Question: which pressure brings the volume per atom of LaAlO3 (R-3c) to 10.24 Å³, within 0.03 Å³? We use PBEsol calculations in VASP to find out. The available settings are 0, 3, 6, 9 and 12 GPa. No other values can be used.

At 0 GPa, the first run gives 10.79 Å³. The current value is too high. Because pressure lowers the volume per atom, the next setting is 6 GPa. This run gives 10.48 Å³. A straight line through the last two runs reaches the target at about 10.6 GPa. The nearest available setting is 12 GPa. It gives 10.22 Å³. This is close enough to 10.24 Å³. We stop after three runs.